Volume per atom as a selection criterion within crystals that contain strontium

This section describes a search among 10 crystals that contain strontium for a volume per atom of 16.9 Å³, within a tolerance of 0.5 Å³. Each candidate was calculated in turn with LDA as implemented in VASP. The table below lists the mean atomic mass of each candidate, which is already known.

```
candidate,structure,mean atomic mass (u)
Sr2SeS,R-3m,71.57
SrTl3,Cu3Au type,175.19
SrCl2,fluorite,52.84
SrHI,P4/nmm,71.84
Rb3Sr,Fm-3m,86.01
SrSnP,P4/nmm,79.10
SrMn2P2,P-3m1,51.89
SrPtSb,P-6m2,134.82
SrO,rock salt,51.81
SrO,CsCl type,51.81
```

Among crystals that contain strontium, a higher mean atomic mass mostly goes with a larger volume per atom, according to earlier results. This guides which candidate to try next.

A first calculation for SrPtSb gives 25.4 Å³.

This is above the target, so we turned to Rb3Sr, whose mean atomic mass of 86.01 u is lower. Its result is 68.8 Å³.

For Rb3Sr, the value moved away from the target instead of toward it. Clearly the mean atomic mass is not the only factor, but the search goes on. Since the result is too high, we moved to a lower mean atomic mass and calculated SrO (rock salt) (51.81 u), obtaining 16.3 Å³.

From the last two results, a straight line suggests a mean atomic mass of about 52.20 u. The nearest candidate still available is SrMn2P2, with 51.89 u, and its result is 16.7 Å³.

This crystal satisfies the target of 16.9 Å³, which ends the search.